Ca4GeN4 (P2_1/c): the biaxial strain in the (010) plane that gives a wanted density

Question: which biaxial strain in the (010) plane gives Ca4GeN4 (P2_1/c) a density of 3.44 g/cm³, to within 0.02 g/cm³? Runs with the unnamed code at the PBEsol level settle it. Runs are available only at -3, -1.5, 0, +1.5 and +3 %.

Starting at 0 %, we obtain 3.53 g/cm³. The value so far is too high. Since stretching a crystal usually lowers its density, the next setting is +1.5 %, which gives 3.45 g/cm³. That is within tolerance, so no further run is needed. The search took two runs.